This search looked for the strain along [100] under uniaxial stress that gave ZnBeS2 (P-4m2) a volume per atom of 16.50 Å³, within 0.01 Å³. The volume per atom was calculated with PBEsol, using Quantum ESPRESSO. Runs were possible only at the settings -0.5, 0, +0.5 and +1 %, so the calculations were limited to these values.

I started at 0 %, which gave 16.55 Å³.

At this point the value was too high. From physics, stretching a crystal usually gives it more volume. Following this, -0.5 % was run next and gave 16.50 Å³.

This result was close enough to the target of 16.50 Å³, and the search was stopped after two runs.